For GeSnSe4 (P2/m), the aim is to find the share of Se replaced by S at which the lattice parameter c becomes 6.4750 Å, within 0.0200 Å. This was done with PBE+D3(BJ), using GPAW. Keep in mind that we can run it at 0, 25, 50, 75 and 100 %, and at no other setting.

Starting at 75 %, the result was 6.2209 Å.

That is too low, and from one run alone it isn't clear which way to go, so the second run was at 50 %. It gave 6.2930 Å.

The direction was right, but the step was too small. The next run, at 25 %, gave 6.3791 Å.

The result moved towards the target but didn't reach it, so I went on to 0 %, which gave 6.4665 Å.

This result is close enough to 6.4750 Å, so no further runs are needed. The search took four runs in total.